Using PBEsol in Quantum ESPRESSO, the work function is calculated for one candidate after another, in order to find which of 11 films with (010) faces that contain strontium reaches 2.579 eV within 0.060 eV. The table below lists the mean nearest-neighbour distance of each candidate, as obtained in earlier calculations.

```
candidate        crystal structure                     film  mean nearest-neighbour distance (Å)
BaSr2La(010)                     –  13 Å, La at the surface                                3.867
Sr2CuO3(010)                  Immm                    5.9 Å                                2.098
Sr2PdO3(010)                  Immm                    6.0 Å                                2.171
SrVN2(010)                  P2_1/c                    7.3 Å                                1.945
BaSr2Ca(010)                     –  13 Å, Ca at the surface                                3.929
SrScSi2Sn2(010)               Amm2                    4.2 Å                                2.815
BaSr(010)                     Cmmm                   13.4 Å                                4.080
KBaSr2(010)                      –   13 Å, K at the surface                                4.077
SrFeCuO3(010)                 Amm2                    3.9 Å                                1.930
SrCaNi4As4(010)               C2/m                    6.1 Å                                2.436
Sr2Si(010)                    Pnma                    5.1 Å                                3.033
```

Among films with (010) faces that contain strontium, the work function has in earlier results mostly fallen as the mean nearest-neighbour distance rises, and the search is guided accordingly.

The search begins with SrFeCuO3(010). Its work function is calculated to be 3.950 eV. The result lies above the target. The next choice is therefore BaSr2Ca(010), whose mean nearest-neighbour distance of 3.929 Å is larger. Its result is 2.577 eV. The target is reached with BaSr2Ca(010), whose result is 2.577 eV. This required two runs.